This memo describes a search for the biaxial strain in the (010) plane at which Ga5As2P3 (C2) has a volume per atom of 20.61 Å³, with a tolerance of 0.04 Å³. The calculations use PBEsol in VASP 6.6.1. Calculations are available only at the following settings: -3, -2, -1 and 0 %.

The search begins at 0 %, which gives 21.06 Å³. The value so far is too high. Since stretching a crystal usually gives it more volume, the next run uses −1 %, which gives 20.82 Å³. A linear estimate from the last two runs places the target near −1.9 %. The run is therefore made at −2 %, the closest available setting, and gives 20.58 Å³. The result is close enough to the target, and the search stops after three runs.